The aim is to find, among 10 crystals of space group P6_3mc, a crystal whose volume per atom is 22.41 Å³ within 0.60 Å³. We use LDA in SIESTA 5.4.2 and calculate one candidate at a time. The known mean atomic mass of each candidate is given in the following table.

```
candidate  mean atomic mass (u)
HfSeS                      96.5
NbS2                       52.3
Ga4TeSe3                   80.4
HfSiC2                     57.6
SiSn                       73.4
SnC                        65.4
RuMoCN                     55.8
PtS2                       86.4
SnTe2                     124.6
TiSeS                      53.0
```

Earlier results for crystals of space group P6_3mc show that those with a higher mean atomic mass mostly have a larger volume per atom. This guides the choice of candidates.

The search begins with SnC. Its calculated volume per atom is 15.89 Å³.

Since the value is too low, we move to PtS2, which has a higher mean atomic mass (86.4 u). The result is 17.80 Å³.

The result is below the target. Next is HfSeS, with a higher mean atomic mass of 96.5 u, which gives 22.33 Å³.

This crystal is the one we were looking for.